Using VASP 6.6.1 with rev-vdW-DF2, we search for the strain along [1-100] under uniaxial stress at which the density of GaGe2BiTe5 (P3m1) comes to 6.680 g/cm³ within 0.004 g/cm³. We can run calculations at 0, +1, +2 and +3 %, and at no other settings.

At +3 %, the starting point, the result is 6.623 g/cm³. So far the value is too low. Since stretching a crystal usually lowers its density, the next run moves to the side that this points to, with +1 %, and gives 6.682 g/cm³. Since this lies within the tolerance, no further runs are needed. By interpolation between the runs, 6.680 g/cm³ itself corresponds to about +1.07 %.